Suppose a Debye temperature of 398 K is required, within 9 K. Which of 11 crystals that contain manganese provides it? We calculate candidates one at a time, using the unnamed code with PBE. Earlier calculations give the following values of mean nearest-neighbour distance for the candidates.

\begin{tabular}{lrr}
\hline
candidate & structure & mean nearest-neighbour distance (Å) \\
\hline
Mn2NiO3 & P-3m1 & 2.17 \\
Ti2MnRu & P4/mmm & 2.61 \\
K2MgMnF6 & C2/m & 2.20 \\
MgMnO3 & R-3 & 1.93 \\
Na2Li4MnCl8 & I4/mmm & 2.62 \\
SrMn2O4 & I4\_1/a & 1.98 \\
ZrMnF6 & Fm-3m & 2.04 \\
CaMnS2 & I4\_1/amd & 2.67 \\
MnSn3Te4 & Pm-3m & 3.14 \\
Ti8Mn4BeOs3 & Pm-3m & 2.61 \\
MnFe6Co & P4/mmm & 2.45 \\
\hline
\end{tabular}

Since earlier results for crystals that contain manganese show that a larger mean nearest-neighbour distance mostly comes with a lower Debye temperature, the mean nearest-neighbour distance serves as a guide.

1. A first calculation on MnFe6Co returns 503 K.
2. To bring the result down, the search picks a crystal with a larger mean nearest-neighbour distance: CaMnS2 (2.67 Å). It gives 401 K.

This is the crystal we were looking for, so the search ends.